Our task concerns LuAl3 (Cu3Au type). We look for the biaxial strain in the (001) plane at which its density is 5.882 g/cm³, within 0.020 g/cm³. The calculations use r2SCAN and run in VASP. Keep in mind that only a few settings are available. They are -1, 0, +1 and +2 %.

Let us start with 0 %. The result is 5.849 g/cm³.

The current value is too low. Here the physics helps, since stretching a crystal usually lowers its density. The next setting is therefore -1 %. It gives 5.935 g/cm³.

We are left with two neighbouring settings, -1 % and 0 %. Their results enclose the target, 5.882 g/cm³. Still, neither is close enough. The best we have is 0 %, which gives 5.849 g/cm³. A linear estimate puts the target at about -0.4 %.